### On the choice of pressure for a given lattice parameter c of ZrNbPb2O6 (P4/mmm)

The question addressed is which pressure brings the lattice parameter c of ZrNbPb2O6 (P4/mmm) to 8.061 Å, within 0.010 Å. Answers are obtained from PET-MAD-S 1.6 calculations carried out in UPET 0.3.1. Calculations are available only at the following settings: 0, 5, 10 and 20 GPa.

A first calculation is made at 0 GPa and returns 8.202 Å. So far the value is too high. It is known that pressure usually shortens the lattice parameters. The search therefore moves to 5 GPa, and the result is 8.130 Å.

Drawing a straight line through the two most recent points, one expects the target at roughly 9.8 GPa. The run at 10 GPa, the nearest available setting, gives 8.065 Å. This value satisfies the tolerance, and the search therefore ends.